Finding a crystal with a target band gap among crystals of space group C2

We have 10 crystals of space group C2 and want one with a band gap of 0.69 eV, give or take 0.10 eV. Each candidate gets its own PBEsol calculation in the unnamed plane-wave code.

Earlier work has calculated the mean nearest-neighbour distance for all candidates. The table lists them.

\begin{tabular}{lr}
\hline
candidate & mean nearest-neighbour distance (Å) \\
\hline
Hf6Ta2Si2GeC & 2.603 \\
Ge2CO6 & 1.547 \\
HfNiSi2Ge2 & 2.580 \\
Al3GaIn2As6 & 2.490 \\
CaMn2Si4O12 & 1.690 \\
AlGaP2S8 & 2.088 \\
Ti3GeO8 & 1.775 \\
Hg6TeS5 & 2.563 \\
ZnHg2Te3 & 2.682 \\
Ga3In2N5 & 1.991 \\
\hline
\end{tabular}

Among crystals of space group C2, a larger mean nearest-neighbour distance mostly goes with a smaller band gap, according to earlier results. The search uses this to pick its next candidate.

For Hg6TeS5, the first candidate, the calculation returns 0.00 eV.

That is too low, so we pick a crystal with a smaller mean nearest-neighbour distance: Al3GaIn2As6, with 2.490 Å. It gives 0.73 eV.

The result meets the target of 0.69 eV, so this crystal is the answer.